## Search for a target band gap among crystals that contain iodine

I look among 11 crystals that contain iodine for one with a band gap of 1.9 eV, to within 0.1 eV. Each candidate is calculated in turn with r2SCAN in the unnamed code. For all candidates the mean atomic mass is known beforehand, as listed here:

```
candidate,mean atomic mass (u)
CdI2 (P3m1),122
YbI2 (CdI2 type),142
CsI (NiAs type),130
KI (rock salt),83
AuI (P4_2/ncm),162
NaIO3 (Pnma),40
CdI2 (CdI2 type),122
PbI2 (R-3m),154
NaSrI3 (cubic perovskite),98
AgI (wurtzite),117
K2IF (R-3m),56
```

For crystals that contain iodine, earlier results suggest that the band gap is mostly smaller where the mean atomic mass is higher. I pick candidates on that basis.

Run 1 is K2IF, giving 3.6 eV.

The result is too high. Next is CdI2 (P3m1), with a mean atomic mass of 122 u, which is higher. It gives 2.8 eV.

Too high, so next a crystal with a higher mean atomic mass: PbI2, at 154 u. It gives 2.8 eV.

Since the value is too high, I pick AuI, whose mean atomic mass is higher at 162 u. Result: 2.0 eV.

This is the crystal I was looking for, and the search ends after four runs.